# AlInAsP (Pmm2): density controlled by biaxial strain in the (001) plane

The question is which biaxial strain in the (001) plane gives AlInAsP (Pmm2) a density of 4.09 g/cm³, allowing 0.01 g/cm³. It is settled by PBE calculations in VASP 6.6.1. Runs exist for -1.2, 0, +1.2 and +2.4 % only.

At 0 %, the starting point, the result is 4.14 g/cm³. Given that stretching a crystal usually lowers its density, and that the present result is too high, the search continues with +1.2 %. The value there is 4.09 g/cm³. Here the result is close enough to 4.09 g/cm³ to fall within the tolerance, which ends the search.